The candidates are 11 crystals of space group P-6m2. The goal is an elastic constant C11 of 486.90 GPa, within 20.00 GPa. We calculate the elastic constant C11 of one candidate after another, with PET-MAD-S 1.6 in UPET. Earlier calculations provide the volume per atom. The table shows it for each candidate.

| candidate | volume per atom (Å³) |
|---|---|
| Zr2Mo3N5 | 10.966 |
| MgSnSe2 | 29.252 |
| Nb2SeS | 16.593 |
| Mg2Cu2AsP | 16.241 |
| In3Cd2Ag3 | 20.779 |
| Li2AgSbO4 | 13.156 |
| Ba2AuPtAs2 | 26.702 |
| InPd2Sb | 20.254 |
| K2ZnCdSb2 | 32.783 |
| La2BrNF2 | 21.033 |
| W3Mo2N5 | 10.117 |

For crystals of space group P-6m2, those with a larger volume per atom mostly have a lower elastic constant C11. This guides the choice. Start with K2ZnCdSb2. The result is 80.66 GPa. This is too low, so we need a smaller volume per atom. Li2AgSbO4 has 13.156 Å³. Its result is 19.48 GPa. Li2AgSbO4 went the wrong way, against the rule of thumb. The volume per atom alone does not decide the result. We continue. Being below the target, the result points to a smaller volume per atom. For W3Mo2N5 (volume per atom 10.117 Å³), the calculation gave 498.02 GPa. So this is the crystal we wanted. It meets 486.90 GPa.